# Pressure needed to reach a target change in volume per atom in LaB6 (Pm-3m)

We look for the pressure at which the change in volume per atom of LaB6 (Pm-3m) equals -2.12 %, allowing a tolerance of 0.10 %. The answer comes from calculations with r2SCAN in VASP 6.6.1. Calculations are available only at the following settings: 2, 4, 6 and 8 GPa.

The search starts at 8 GPa, and the value there is -4.04 %.

Run one used an extreme setting and fell short of the target. With only one direction left to try, 6 GPa came next and gave -3.10 %.

A straight line through the last two runs reaches the target at about 3.9 GPa. The nearest available setting is 4 GPa, which gives -2.12 %.

This meets the target within the tolerance, and the search stops after three runs.